The in-plane stress of Ca2AuAs (Heusler) is to be brought to 2.90 GPa (tolerance 0.30 GPa) by varying the biaxial strain in the (110) plane. Each run uses PBEsol in VASP. Runs can be set up at -3, -1.5, +1.5 and +3 %. Intermediate settings are not possible.

Run 1, at −3 %, gives −4.00 GPa. The value is too low. More stretching needs more tensile stress, so the search moves to −1.5 %, which gives −1.83 GPa. Straight-line estimate: +1.8 %. Next run at the nearest available setting, +1.5 %. Result 1.54 GPa. A straight line through the last two runs reaches the target at about +2.7 %. Nearest available setting +3 %: 2.82 GPa. The target was 2.90 GPa, and this result is within tolerance. Done.